## Sr2TiCrO6 (P4/mmm): biaxial strain in the (001) plane required for a target mean nearest-neighbour distance

The mean nearest-neighbour distance of Sr2TiCrO6 (P4/mmm) is to be brought to 2.076 Å (tolerance 0.002 Å) by varying the biaxial strain in the (001) plane. Each run uses PBE in VASP. The calculations can be done at -2.25, -1.5, -0.75 and 0 % and at no other settings.

The first calculation, at -2.25 %, yields 2.070 Å. So far the value is too low. The next run uses -0.75 %, chosen because stretching a crystal usually moves its atoms apart. It gives 2.091 Å. The last two runs, joined by a straight line, put the target near -1.82 %. At -1.5 %, the nearest setting, the result is 2.081 Å. -2.25 % and -1.5 % are adjacent settings. The target 2.076 Å lies between their results, but neither is within tolerance. Closest: -1.5 %, with 2.081 Å. Linear interpolation between the two reaches the target at about -1.84 %.